# Matching a required density of states near the Fermi level within crystals of space group R-3m

This memo covers a search through 12 crystals of space group R-3m for a density of states near the Fermi level of 0.10 states/eV per atom, with a tolerance of 0.02 states/eV per atom. I run mBEEF calculations in VASP 6.6.1 on one candidate at a time. The candidates and their mean nearest-neighbour distances, taken from earlier calculations, are listed below.

| candidate | mean nearest-neighbour distance (Å) |
|---|---|
| Zr2C | 2.29 |
| Ta2Al3Co | 2.56 |
| InCuSe2 | 2.70 |
| Ta2Al3Pt | 2.62 |
| Bi | 3.07 |
| Sc2GeTe2Se2 | 2.67 |
| AgAuO2 | 2.11 |
| InAuSe2 | 2.78 |
| Ta2Al3Ni | 2.56 |
| Hf2C | 2.24 |
| Ta2C | 2.16 |
| InAgSe2 | 2.81 |

Earlier results for crystals of space group R-3m show that those with a larger mean nearest-neighbour distance mostly have a lower density of states near the Fermi level. This relation guides the choice among the candidates.

First run: InCuSe2, giving 0.45 states/eV per atom.

That is too high, so the next candidate should have a larger mean nearest-neighbour distance. I chose Bi, whose mean nearest-neighbour distance is 3.07 Å. It gives 0.09 states/eV per atom.

This crystal meets the criterion, so I stopped after two runs.